Sought: the biaxial strain in the (0001) plane that gives PbSb2O6 (P-31m) a band gap of 1.92 eV ± 0.02 eV. Method: PBEsol. Program: CP2K 2026.2. Calculations are available only at -1, 0, +1 and +2 %.

The first run, at 0 %, gives 1.79 eV. Below target, direction unknown. A second run at −1 % gives 1.92 eV. The deviation from the target 1.92 eV is within the tolerance, so the search stops here.